## Locating a chosen volume per atom among crystals that contain selenium

Which of 14 crystals that contain selenium reaches a volume per atom of 29.5 Å³, within 0.4 Å³? We answer by computing candidates in turn with PW91 in SIESTA.

The mean atomic mass is already known for every candidate, as listed below.

| candidate | mean atomic mass (u) |
|---|---|
| Sn8Se5S3 (C2/m) | 90 |
| ZnGa2Se4 (I-4) | 74 |
| Na4Au2SeC (Amm2) | 72 |
| CoPtSeO (R3m) | 87 |
| CdSe (wurtzite) | 96 |
| In2SeN (R-3m) | 81 |
| ZnSe (wurtzite) | 72 |
| BaCu2Se2 (I4/mmm) | 84 |
| HgSe (wurtzite) | 140 |
| Sn2SeS (R-3m) | 87 |
| NaBiSe2 (R-3m) | 97 |
| SnSe (rock salt) | 99 |
| Hg6SeS5 (P3m1) | 120 |
| MgCd3Se2S2 (Cm) | 73 |

The choice of candidates follows a trend in earlier results for crystals that contain selenium. There, a higher mean atomic mass mostly comes with a larger volume per atom. The search begins with NaBiSe2. Its volume per atom is 27.9 Å³. The result undershoots. A higher mean atomic mass should help, so we take SnSe (99 u). It returns 28.5 Å³. The result is too low. We therefore pick a crystal with a higher mean atomic mass: Hg6SeS5, at 120 u. It gives 26.7 Å³. Hg6SeS5 departs from the expected trend. Its result lies further from the target. Other factors besides the mean atomic mass must matter. Since the value is below the target, we try HgSe, with a higher mean atomic mass of 140 u. This gives 29.7 Å³. With this result inside the tolerance, the search identifies this crystal and stops.